We look for the biaxial strain in the (001) plane at which Mg3Ag13 (P4mm) has a mean nearest-neighbour distance of 2.8202 Å, within 0.0040 Å. The runs use PBEsol in VASP. Only the following settings are available for calculation: -3, -2, -1 and 0 %.

Starting at 0 % gives 2.8612 Å.

The current result is too high. It is known that stretching a crystal usually moves its atoms apart. The search therefore moves to -1 %, which yields 2.8483 Å.

A straight line through the last two runs reaches the target at about -3.2 %. The nearest available setting is -3 %, which gives 2.7909 Å.

A line through the last two points meets the target at about -2.0 %. The run at -2 %, the nearest setting, yields 2.8196 Å.

The tolerance is met, so no further run is needed.